Identifying a crystal of specified minimum direct gap among crystals that contain indium

Among 10 crystals that contain indium, one with a minimum direct gap within 0.060 eV of 1.539 eV is sought. Calculations are performed with revPBE+D3(BJ) in GPAW 26.7.0 for a single candidate at a time. All structures were first relaxed using PBE, and the present calculations were performed on these relaxed structures. For all candidates, the mean atomic mass is available in advance, as shown below.

```
candidate           mean atomic mass (u)
AlInCu2S4 (P-3m1)                  49.64
GaInAsP (R3m)                      72.61
InP (wurtzite)                     72.90
Al2GaInS6 (R3)                     43.09
GaInN2 (P3m1)                      53.14
AlInCu2O4 (P-3m1)                  41.61
AlInCu2Se4 (P-3m1)                 73.10
Al2In2AsP3 (Amm2)                  56.43
Al2GaInN4 (P-42m)                  36.82
Al2GaInO6 (R3)                     33.45
```

Since earlier results for crystals that contain indium show a smaller minimum direct gap mostly where the mean atomic mass is higher, the candidates are chosen with this in view. The search begins with AlInCu2S4, which gives 1.347 eV. As the result falls short of the target, the next candidate should have a lower mean atomic mass. Al2GaInS6, at 43.09 u, is chosen and yields 1.538 eV. This crystal therefore meets the target of 1.539 eV, and the search concludes after two runs.